In this part we want to find which of 15 crystals that contain oxygen has a mean nearest-neighbour distance of 1.852 Å, within 0.020 Å. The mean nearest-neighbour distance is calculated for one candidate at a time with PBEsol in the unnamed code.

The known mean atomic mass values of the candidates are these:

```
candidate	structure	mean atomic mass (u)
SnSiO4	I4_1/amd	35
K2La2Si3O10	I4/mmm	35
KAuRe2O8	I-4	61
Na5In3O4	C2/m	44
ZrO2	fluorite	41
AlGaAu2O4	R-3m	69
Li2O	antifluorite	10
ScInSiGeO7	P1	34
BaSrHfTiO6	Pmmm	55
BaScO3	cubic perovskite	46
LiTaO3	P2_1/c	47
TaVAl2O8	Cm	34
ZrSiGe2O8	Cmm2	33
LuAl2GaO6	C2/m	39
Ce3SnO8	C2/m	56
```

Earlier results for crystals that contain oxygen show that those with a higher mean atomic mass mostly have a larger mean nearest-neighbour distance. We used this to guide which candidate to try.

The first candidate is AlGaAu2O4, and its mean nearest-neighbour distance comes out as 1.991 Å.

This is too high, so next we tried a crystal with a lower mean atomic mass: KAuRe2O8, whose mean atomic mass is 61 u. It gives 1.880 Å.

Drawing a straight line through the two latest results, we expect the target near a mean atomic mass of 59 u. The closest remaining candidate is Ce3SnO8 at 56 u, which gives 2.258 Å.

The result for Ce3SnO8 is further from the target than before, which the rule of thumb did not predict. The mean atomic mass is only part of the story, and the search goes on. Since the result was too high, the next candidate needed a lower mean atomic mass. I chose ScInSiGeO7, with 34 u, and got 1.757 Å.

A linear estimate based on the last two results gives a mean atomic mass of about 38 u. Of the remaining crystals, LuAl2GaO6 is closest at 39 u, and its result is 1.847 Å.

So this is the crystal we were looking for.